Task: find the share of Cd replaced by Zn that gave CdP2 (I4_122) a mean nearest-neighbour distance of 2.355 Å, to within 0.004 Å. The calculations were done with PBE+D3 in SIESTA 5.4.2. Only 0, 25, 50, 75 and 100 % were open to calculation, so the answer had to be chosen from among these values.

The search started with a run at 100 %, which gave 2.301 Å. With the first run at the end of the available range and its result too low, every remaining candidate lay on one side. We took 50 % next and obtained 2.329 Å. According to a straight line through the two latest points, the target lay near 4 %. A run at 0 %, as close to this as possible, gave 2.365 Å. The linear estimate from the last two runs was about 14 %. The closest setting available was 25 %, and it gave 2.343 Å. Between 0 % and 25 % there were no further settings to try. The target, 2.355 Å, lay between their results, and both missed it by more than the tolerance. The closest result was 2.365 Å, from 0 %. A linear interpolation reached the target at about 11 %.